### Exercise: searching crystals of space group R-3m for a wanted mean nearest-neighbour distance

This example searches among 13 crystals of space group R-3m. The goal is a mean nearest-neighbour distance of 2.33 Å, within 0.03 Å. Each run calculates one candidate with MACE-MPA-0+D3(BJ) in MACE 0.3.16.

Each candidate comes with a known mean atomic mass, shown in the table.

```
candidate	mean atomic mass (u)
InAgO2	64
La2Te2S	113
SnSe2	92
GaP	50
MgIn2Se4	81
Mg2TeSe	64
ScCuS2	43
Zr3HfO8	48
AlCuS2	39
Sb2TeSe2	106
CaMgO2	24
AlGaAu2O4	69
NaYO2	36
```

To choose, we look at earlier results for crystals of space group R-3m. There, a larger mean nearest-neighbour distance mostly goes with a higher mean atomic mass.

We start with Mg2TeSe. The result is 2.79 Å.

This is too high. So we pick a crystal with a lower mean atomic mass: NaYO2, with 36 u. It gives 2.35 Å.

This matches the target of 2.33 Å, so this crystal is the answer.